We searched for the strain along [001] under uniaxial stress that brought the transverse strain of InP (zinc blende) to -1.0 %, to within 0.1 %, using Vashishta calculations in LAMMPS. Only a fixed set of settings was available for the simulations: -3, -1.5, +1.5 and +3 %.

The initial run was made at +1.5 % and gave -0.5 %.

With the current value too high, the search drew on a basic fact: a crystal that is stretched in one direction usually shrinks across it. Following it, the next run was made at +3 % and gave -1.0 %. That settled it. The result lay within the tolerance, and two runs had been enough.